## Search among crystals of space group Immm for a target volume per atom

This page records a search among 10 crystals of space group Immm for a volume per atom of 12.0 Å³, within 0.2 Å³. Each candidate is calculated in turn with HSE06 in the unnamed code. For each candidate, the mean atomic mass is known beforehand. These values are listed here.

| candidate | mean atomic mass (u) |
|---|---|
| Hf2SiSnO8 | 52.6 |
| VMo3 | 84.7 |
| TiMo3 | 83.9 |
| Sc2TeS2 | 56.3 |
| TaCu2 | 102.7 |
| Mg2NbO3 | 31.6 |
| PtRh2 | 133.6 |
| VCu2 | 59.3 |
| Mg2TaO3 | 46.3 |
| Mg2VO3 | 24.6 |

The candidates were chosen with the help of a trend seen in earlier results for crystals of space group Immm: where the mean atomic mass is higher, the volume per atom is mostly larger as well.

The search is started with PtRh2. Its volume per atom is found to be 14.0 Å³.

The result is above the target. TaCu2, whose mean atomic mass is lower (102.7 u), is calculated next, and 13.9 Å³ is obtained.

With the result above the target, VMo3 is calculated next, as its mean atomic mass of 84.7 u is lower. This yields 14.8 Å³.

The rule of thumb is not followed by VMo3, whose result lies further from the target. Other factors than the mean atomic mass must play a part, and the search is continued. Since the value is too high, a lower mean atomic mass is looked for. VCu2 (59.3 u) is chosen and gives 12.1 Å³.

The search is complete at this point. The crystal sought is this one, found after four runs.